Among 12 crystals of space group P-3m1, we look for a mean nearest-neighbour distance of 2.562 Å, to within 0.030 Å, running PET-OMat-S+D3(BJ) in UPET 0.3.1 for one candidate after another. Listed below: the known mean atomic mass of all candidates.

```
candidate  mean atomic mass (u)
Bi3TeSe2                 152.08
ZrSn4S10                  59.11
Y2O3                      45.16
ZrSn2S6                   57.89
Ga2SeS                    62.62
SrMg2As2                  57.21
Mg3Bi2                    98.17
BiSe                     143.98
ZrSeS                     67.42
AlGa2N3                   34.74
In2O3                     55.53
SrMg2Sb2                  75.95
```

Earlier results for crystals of space group P-3m1 show that those with a higher mean atomic mass mostly have a larger mean nearest-neighbour distance. This guides the choice.

A first calculation, for SrMg2Sb2, returns 2.955 Å. Above target, so the search moves to a lower mean atomic mass: AlGa2N3 at 34.74 u gives 2.074 Å. Linear estimate: a mean atomic mass near 57.57 u. The closest remaining candidate is ZrSn2S6 at 57.89 u, which yields 2.573 Å. With a result matching 2.562 Å, this crystal is the one looked for. It took three runs.